### Strain along [001] under uniaxial stress required for a target density in BaMnBiP (I4/mmm)

The aim is to find the strain along [001] under uniaxial stress at which BaMnBiP (I4/mmm) has a density of 6.530 g/cm³, to within 0.010 g/cm³. Calculations were performed with PBE using VASP 6.6.1. Calculations are available only at the following settings: -4.5, -3, -1.5 and 0 %.

A first calculation at −3 % gives 6.553 g/cm³.

As stretching a crystal usually lowers its density, and the value obtained so far was too high, the search continued with 0 %. The result was 6.446 g/cm³.

Between −3 % and 0 % the result passes the target. The intermediate setting −1.5 % is therefore tried, giving 6.502 g/cm³.

Between the adjacent settings −3 % and −1.5 % the result passes 6.530 g/cm³, but neither setting gives a value within the tolerance. The best available is −3 %, which gives 6.553 g/cm³. Interpolating linearly between the two suggests that the target would be reached near −2.3 %.